I wanted to find, among 11 crystals of three elements, one with an electronic permittivity of 3.2 give or take 0.2. Each candidate was calculated in turn with PBE in the unnamed plane-wave code.

For each candidate, the band gap is known from earlier calculations and is shown below.

| candidate | structure | band gap (eV) |
|---|---|---|
| LiAlO2 | R-3m | 6.166 |
| ZrSiO4 | I4_1/amd | 4.592 |
| NaLiSe | half-Heusler | 2.510 |
| LiAgF2 | I-42d | 1.353 |
| Si7SnC8 | R3m | 0.402 |
| BaSrO2 | R-3m | 2.685 |
| MgGeN2 | Pna2_1 | 2.613 |
| ZnAl2Se4 | I-4 | 2.150 |
| Na3SbS4 | I-43m | 1.896 |
| Sc4InN5 | C2/m | 0.767 |
| GaAlN2 | P-4m2 | 2.645 |

In earlier results for crystals of three elements, the ones with a larger band gap mostly had a lower electronic permittivity, which is what I used here. I began with Na3SbS4. Its electronic permittivity comes out at 4.7. With the value too high, the next candidate is BaSrO2, with a larger band gap (2.685 eV). It yields 4.0. This is too high, so a crystal with a larger band gap is next: ZrSiO4, with 4.592 eV. It gives 4.2. That result for ZrSiO4 goes against the trend, so the band gap alone doesn't decide it. I continued from this point. Since the value is too high, the next choice is LiAlO2, whose band gap is larger at 6.166 eV. The result is 3.1. So this is the crystal I was looking for.